At which biaxial strain in the (001) plane does the volume per atom of Co2NiS4 (spinel) come to 14.166 Å³, within 0.020 Å³? We answered this with r2SCAN calculations in VASP 6.6.1. Only -3, -2, -1 and 0 % are available as settings for the runs.

We started at 0 %. This gives 14.334 Å³.

It is known that stretching a crystal usually gives it more volume. The result so far was too high, so the next setting was -1 %. This gave 14.167 Å³. The search ends at -1 %, which gives 14.167 Å³. This took two runs.